The question here is at which pressure the volume per atom of MgTe (wurtzite) comes to 33.9 Å³, to within 0.3 Å³. Calculations with PBE in VASP are used to find it. Only the following settings can be computed: 0, 1.5, 3 and 6 GPa.

Our starting point is 0 GPa. There the result is 34.5 Å³.

We know that pressure lowers the volume per atom. With the current value too high, this points to 1.5 GPa as the next setting, and the run there gives 33.1 Å³.

At this point the search stops. The results for 0 GPa and 1.5 GPa, two adjacent settings, enclose the target of 33.9 Å³, but neither is within the tolerance, and no setting lies between them. Of the two, 0 GPa comes closest with 34.5 Å³. Interpolating linearly, one would expect the target near 0.6 GPa.